Target: a lattice parameter a of 5.2717 Å for YFeNi4 (P-6m2), within 0.0030 Å. The setting varied is share of Ni replaced by Pt, and each run is carried out with PBEsol in VASP 6.6.1. Runs are possible at 0, 25, 50, 75 and 100 % and at no other setting.

The search begins with a run at 100 %. The result is 5.2803 Å. The first run used a setting at the end of the available range, and its result was too high. Only settings on one side therefore remain, and the next to try is 50 %, which gives 5.0190 Å. The runs at 50 % and 100 % fall on either side of the target. A run at 75 %, which lies between them, yields 5.2722 Å. At 75 % the result, 5.2722 Å, lies within tolerance of the target of 5.2717 Å, and the search ends after three runs.